For Si (I4_1/amd), a maximum zone-centre phonon frequency without LO shift of 321.16 cm⁻¹ is wanted, with a tolerance of 3.00 cm⁻¹. The biaxial strain in the (001) plane is changed from run to run, and the maximum zone-centre phonon frequency without LO shift is calculated each time with PBEsol in GPAW 26.7.0. The choice of settings is limited, since a run can be set up only at -1, 0, +1 and +2 %.

At +2 %, the first run gives 303.28 cm⁻¹. A value that is too low was found at the first setting, which lies at the edge of the available range. All remaining candidates are on one side of it. 0 % is therefore chosen, and the result is 340.28 cm⁻¹. If a straight line is drawn through the last two results, the target is reached at about +1.0 %. The run is made at the nearest available setting, +1 %, and gives 322.29 cm⁻¹. The result is close enough to the target, 321.16 cm⁻¹, and no further runs are needed. In total, three runs were made.